# Which of the crystals of three elements has the wanted elastic constant C44

The search covers 15 crystals of three elements. The goal is an elastic constant C44 of 22.54 GPa, within 4.00 GPa. Each candidate is calculated in turn with PET-MAD-S 1.6 in UPET.

Earlier calculations provide the mean nearest-neighbour distance of every candidate. The table shows them.

```
candidate           mean nearest-neighbour distance (Å)
TaPtMo2 (P4_2/mmc)                                 2.56
LiSbS2 (R3m)                                       2.43
K4AsF (R-3m)                                       2.87
WMoO4 (P-42_1m)                                    1.99
ZnCd2Se3 (I-4m2)                                   2.56
Tl2BrCl (P4/mmm)                                   3.38
TaSF2 (P4/mmm)                                     2.11
ThCu2Si2 (P4/nmm)                                  2.54
SiPbAs2 (I-42d)                                    2.52
GaIn6Sb7 (R3m)                                     2.79
Ru3WN4 (P-3m1)                                     2.09
GaAgAu2 (F-43m)                                    2.82
LaZn3Si2 (P6/mmm)                                  2.67
ThRu3B2 (P6/mmm)                                   2.36
BSi2As (I-42d)                                     2.12
```

Earlier results for crystals of three elements show that a larger mean nearest-neighbour distance mostly goes with a lower elastic constant C44. This guides the choice among the candidates.

The search starts with TaSF2, whose elastic constant C44 is 27.30 GPa. The result lies above the target. Next is BSi2As, with a larger mean nearest-neighbour distance of 2.12 Å. It gives 96.38 GPa. The rule of thumb fails for BSi2As, since the result moved away from the target. More than the mean nearest-neighbour distance plays a role. The search goes on. Since the result is too high, GaAgAu2 follows, its mean nearest-neighbour distance being larger at 2.82 Å. It gives 0.70 GPa. A straight line through the last two results reaches the target at a mean nearest-neighbour distance near 2.66 Å. The closest candidate still left is LaZn3Si2 (2.67 Å), which gives 21.48 GPa. Its value meets the target of 22.54 GPa. This is the crystal that was looked for.